# TiCoSb (half-Heusler): adjusting the biaxial strain in the (001) plane to reach a given minimum direct gap

We want to know the biaxial strain in the (001) plane for which the minimum direct gap of TiCoSb (half-Heusler) comes to 1.70 eV within 0.01 eV. Calculations with LDA, carried out in Quantum ESPRESSO 7.5, will tell us. For this task, the runs have been set up at 0, +0.8, +1.6 and +2.4 % and at no other settings.

Our first run is at 0 %, and it comes out at 1.85 eV. Since the first run already sat at an end of the range and came out too high, the search can only move the other way. +0.8 % gives 1.81 eV. A straight line through the last two runs reaches the target at about +3.00 %. The nearest available setting is +2.4 %, and it gives 1.70 eV. This result is within the tolerance, which completes the search.